Finding a target maximum zone-centre phonon frequency without LO shift among crystals that contain tantalum

Our goal is a maximum zone-centre phonon frequency without LO shift of 599.8 cm⁻¹, within 20.0 cm⁻¹, among 11 crystals that contain tantalum. We run MACE-MPA-0 in MACE 0.3.16 on one candidate at a time.

We already know the mean atomic mass of all candidates. Here it is:

```
candidate   structure  mean atomic mass (u)
TaCrN2         P4/mmm                  65.2
Ta2NbRu3       P4/mmm                 126.3
Sr2LaTaAs4       C2/m                  99.3
HfTaNb2C3         R3m                  83.0
Ta5NbN6         P-62m                  90.1
Ta3MoSi2         Fmm2                 115.8
TaNbC            P3m1                  95.3
Cs2LaTa2O8     P4/mmm                  68.8
HfTiTaO6         Imm2                  55.9
Ta2W3            C2/m                 182.7
Ta2S5          I4/mmm                  74.6
```

We can use a trend from earlier results here. For crystals that contain tantalum, those with a higher mean atomic mass mostly have a lower maximum zone-centre phonon frequency without LO shift.

1. Our first candidate, Cs2LaTa2O8, gives a maximum zone-centre phonon frequency without LO shift of 842.9 cm⁻¹.
2. The value is above the target, so we go to a higher mean atomic mass. Sr2LaTaAs4, with 99.3 u, gives 175.7 cm⁻¹.
3. Drawing a straight line through the last two points, we expect the target near a mean atomic mass of 79.9 u. We pick HfTaNb2C3 (83.0 u), the nearest remaining, and get 627.4 cm⁻¹.
4. From a straight line through the last two results, the target should sit at a mean atomic mass of about 84.0 u. Ta5NbN6, with 90.1 u, is the nearest remaining candidate and gives 502.1 cm⁻¹.

The search stops here with no hit. Judging from the results and the selection rule, the mean atomic mass of the wanted crystal should lie between 83.0 u and 90.1 u, and no candidate left on the list has a mean atomic mass in that window. For reference, the nearest value came from HfTaNb2C3: 627.4 cm⁻¹.